**Searching crystals that contain potassium for a target minimum direct gap**

We searched 9 crystals that contain potassium for a minimum direct gap of 3.90 eV within 0.20 eV, calculating one candidate at a time with HSE06@PBE in GPAW. Prior to these runs, each structure was relaxed with PBEsol.

Known values of the mean atomic mass for the candidates:

```json
[
  {"candidate": "K3TaNb2O9", "structure": "Cmmm", "mean atomic mass (u)": 42},
  {"candidate": "K2SnF6", "structure": "P-3m1", "mean atomic mass (u)": 35},
  {"candidate": "KYSn2O6", "structure": "I-42m", "mean atomic mass (u)": 46},
  {"candidate": "RbKY2Cd2As4", "structure": "Cm", "mean atomic mass (u)": 83},
  {"candidate": "KY3TeSeS3", "structure": "P-6", "mean atomic mass (u)": 68},
  {"candidate": "KBr", "structure": "CsCl type", "mean atomic mass (u)": 60},
  {"candidate": "KCl", "structure": "CsCl type", "mean atomic mass (u)": 37},
  {"candidate": "K2Na2Br2O", "structure": "I4/mmm", "mean atomic mass (u)": 43},
  {"candidate": "KMgAs", "structure": "P4/nmm", "mean atomic mass (u)": 46}
]
```

Earlier results for crystals that contain potassium show that those with a higher mean atomic mass mostly have a smaller minimum direct gap, which guides the choice.

1. The first candidate is KMgAs, with a minimum direct gap of 2.01 eV.
2. Below the target, hence K2SnF6 next, whose mean atomic mass of 35 u is lower. Result: 7.67 eV.
3. By a straight line through the last two results, the target lies at a mean atomic mass of about 42 u. The closest remaining crystal, K3TaNb2O9 (42 u), gives 3.85 eV.

That is within tolerance. This crystal is the one looked for, and the search ends.